On the pressure needed for a given longitudinal speed of sound in BAs (zinc blende)

The question here is the pressure at which BAs (zinc blende) attains a longitudinal speed of sound of 7.72 km/s, within 0.02 km/s, and it is answered by calculations with PBEsol in Quantum ESPRESSO 7.5. Runs could be performed at 0, 2.5, 5 and 10 GPa and at no other settings.

A first calculation at 5 GPa gives 7.91 km/s. Since the value is too high and a single run gives no direction, a second one follows at 10 GPa, yielding 8.10 km/s. The last two runs, joined by a straight line, point to about 0.0 GPa. The closest available setting, 0 GPa, gives 7.71 km/s. The result falls within the tolerance, which concluded the search.